# Tuning the in-plane stress of TiNb2MoN4 (P3m1) through the biaxial strain in the (11-20) plane

The aim is to find the biaxial strain in the (11-20) plane at which the in-plane stress of TiNb2MoN4 (P3m1) equals 3.210 GPa to within 0.600 GPa. I use PBE calculations carried out with VASP. I could only run calculations at -1, -0.5, +0.5 and +1 %, so the answer is restricted to these settings.

My first run, at +1 %, gives 6.328 GPa.

At this point my result was too high. It is known that more stretching needs more tensile stress, so the next setting I chose was +0.5 %, and it yielded 3.219 GPa.

This matches the target of 3.210 GPa within the tolerance, so I stopped the search after two runs.